A screen of crystals that contain oxygen for a chosen mean nearest-neighbour distance

Here the aim was a mean nearest-neighbour distance of 1.99 Å, within 0.02 Å, among 13 crystals that contain oxygen. Each candidate was calculated in turn at the MACE-MPA-0+D3(BJ) level in MACE. Each candidate's mean atomic mass, known in advance, appears in the table below.

```
candidate	mean atomic mass (u)
SrO2 (I4/mmm)	39.9
ScTaNbAlO8 (Cm)	39.5
LaCuO2 (R-3m)	58.6
BaSrHfTiO6 (F-43m)	54.7
LiAgO (I4/mmm)	43.6
BaLiTiNbO6 (F-43m)	38.1
Na3SbO4 (P2/c)	31.8
AlBiO3 (R-3c)	56.8
MgZnIn4O8 (F-43m)	48.4
ScGa3O6 (R-3)	35.0
TiGeO4 (P6_3mc)	30.7
SiP2O7 (P2_1/c)	20.2
Al2SiO5 (Pnnm)	20.3
```

In earlier results for crystals that contain oxygen, those with a higher mean atomic mass were mostly found to have a larger mean nearest-neighbour distance, and the candidates were selected accordingly.

With AlBiO3 as the first candidate, the mean nearest-neighbour distance is 2.02 Å.

Next, BaSrHfTiO6 was chosen for its lower mean atomic mass of 54.7 u, since the previous value was too high. It yields 2.17 Å.

For BaSrHfTiO6, the value departs from the target despite the rule of thumb, showing that the mean atomic mass is not all that matters. We proceeded with the search. Being too high, the value calls for a lower mean atomic mass. For LiAgO, with 43.6 u, the result is 1.98 Å.

Accordingly, this is the crystal being sought, found after three runs.